## Determination of the biaxial strain in the (110) plane at which In4SbAs2P (P-42m) attains a target density

Target: a density of 5.23 g/cm³ (tolerance 0.01 g/cm³) for In4SbAs2P (P-42m), adjusted through the biaxial strain in the (110) plane. Method: SevenNet-0, SevenNet 0.13.0. Calculations are available only at -3, -2, -1 and 0 %.

A first run was made at -2 %. It gives 5.29 g/cm³.

Because stretching a crystal usually lowers its density and the present value is too high, setting -1 % was taken next. It gave 5.25 g/cm³.

The previous change moved the value toward the target without reaching it. Continuing in the same direction, the run at 0 % gives 5.20 g/cm³.

Neither -1 % nor 0 %, which are neighbouring settings, gives a result within the tolerance of the target, although the target of 5.23 g/cm³ lies between their results. The closer of the two is -1 %, at 5.25 g/cm³. The target would be reached at about -0.6 % on a straight line between them.